The question here is which of 16 crystals that contain silicon has a longitudinal speed of sound of 7.92 km/s, within 0.20 km/s. We calculate the longitudinal speed of sound one candidate at a time with MACE-MPA-0 in MACE.

For every candidate we already know the mean atomic mass, listed below.

| candidate | mean atomic mass (u) |
|---|---|
| MgZn3Si4O12 (C2) | 26.24 |
| Pd2Si (antifluorite) | 80.31 |
| CoNi6IrSi8 (Pm) | 51.75 |
| NiIrSi2 (Pmc2_1) | 76.77 |
| ZrTi2VSi8 (Pmm2) | 38.55 |
| V12Ga3Si (Fm-3) | 53.03 |
| SiGe3Sn4N8 (P1) | 52.05 |
| ZrHfSiGeS8 (I-4) | 52.24 |
| Nb3Si4Ge2C5 (Cm) | 42.60 |
| Cu2HgSiSe4 (I-42m) | 83.96 |
| Si2CO6 (C2) | 18.24 |
| Y2Si2O7 (P2_1/m) | 31.45 |
| TaSiSb (P4/nmm) | 110.27 |
| BaPdSiGe2 (I4mm) | 83.42 |
| Si11Ge (Cm) | 31.80 |
| Li4SiO4 (Cmcm) | 13.32 |

For crystals that contain silicon, earlier results suggest that a higher mean atomic mass mostly goes with a lower longitudinal speed of sound. That tells us which candidate to try.

First up is Y2Si2O7, with a longitudinal speed of sound of 6.81 km/s. With the value below the target, Li4SiO4 is tried next for its lower mean atomic mass of 13.32 u. The result is 8.29 km/s. The linear estimate from the last two results is a mean atomic mass of about 17.85 u. We take Si2CO6 (18.24 u), the closest one left, and get 8.00 km/s. This is the crystal we were looking for, so the search ends here.